Question: at what pressure does the mean nearest-neighbour distance of LaLuAl2O6 (P-3m1) reach 1.9410 Å, within 0.0020 Å? I answered this with PET-OMat-S+D3(BJ) calculations in UPET. Only 0, 3, 6, 9 and 12 GPa can be run, and nothing in between.

At 3 GPa the result is 1.9313 Å.

Current result: too low. Pressure usually brings the atoms closer together, so the correction points one way, and 0 GPa is the next run. It gives 1.9410 Å. That is within the tolerance of the target, so the search stops here after two runs.